I searched 11 films with (110) faces that contain oxygen for an ionisation energy of 7.23 eV, allowing 0.07 eV either way, calculating one candidate at a time with PBE in GPAW 26.7.0. The structures used here had already been relaxed with PBEsol.

Each candidate's band gap is known from earlier calculations and is given in the following table.

| candidate | crystal structure | film | band gap (eV) |
|---|---|---|---|
| MgZnO2(110) | – | 8 Å, Zn at the surface | 1.306 |
| Si2N2O(110) | – | 9 Å, N at the surface | 3.667 |
| SnO2(110) | I4_1/amd | 7.1 Å | 1.608 |
| ZrTiO4(110) | Pmc2_1 | 3.6 Å | 3.636 |
| ZrHfO4(110) | I4_1/a | 7.1 Å | 3.548 |
| In2Ge2O7(110) | C2/m | 5.2 Å | 1.649 |
| GaPO4(110) | C222_1 | 9.9 Å | 3.954 |
| TiO2(110) | P4_2/mnm | 13.0 Å | 2.128 |
| BeO(110) | P4_2/mnm | 8.2 Å | 5.864 |
| Li2GeO3(110) | Cmc2_1 | 4.8 Å | 3.461 |
| CaSO4(110) | F-43m | 6.0 Å | 5.139 |

I chose candidates using a trend from earlier results for films with (110) faces that contain oxygen. Within this group, a larger band gap is mostly accompanied by a higher ionisation energy. First I calculated SnO2(110) and got 6.52 eV. To bring the value up, I turned to a crystal with a larger band gap. That was TiO2(110), at 2.128 eV, which gave 7.38 eV. From a linear estimate through the last two results, the target lies near a band gap of 2.037 eV. The closest remaining candidate is In2Ge2O7(110), at 1.649 eV. It gave 7.26 eV. The value is close enough to 7.23 eV, so this crystal is the one I wanted, found after three runs.